For AlGaIn2O6 (Cm), the biaxial strain in the (001) plane is sought at which the volume per atom comes to 12.80 Å³ within 0.03 Å³. The runs use PBE in VASP. Calculations are available only at the following settings: 0, +1, +2 and +3 %.

A first run is made at 0 %. It gives 12.20 Å³. The result is too low, and because stretching a crystal usually gives it more volume, the next setting is +1 %. It yields 12.39 Å³. The last two runs, joined by a straight line, meet the target at about +3.2 %. The run at +3 %, the nearest available, gives 12.78 Å³. The result meets the target of 12.80 Å³ within the tolerance, so no further run is needed. The search took three runs.

The complete sequence of runs is summarised below.

```
strain (%)	volume per atom (Å³)
0	12.20
1	12.39
3	12.78
```